This search looks for the pressure at which MgZnO2 (Cm) has a lattice parameter b of 3.2178 Å, within 0.0020 Å. Each run uses PBEsol in the unnamed code. Runs are available only at 0, 3, 6 and 12 GPa.

Run one is at 0 GPa and gives 3.2678 Å. So far the result is too high. Because pressure usually shortens the lattice parameters, the search moved to 3 GPa. That run gave 3.2486 Å. From a straight line through the last two runs, the target lies at about 7.8 GPa. At 6 GPa, the nearest setting, the result is 3.2328 Å. The direction was right, and the step was too small. At 12 GPa, further on, the result is 3.2178 Å. No further runs are needed. The tolerance is met.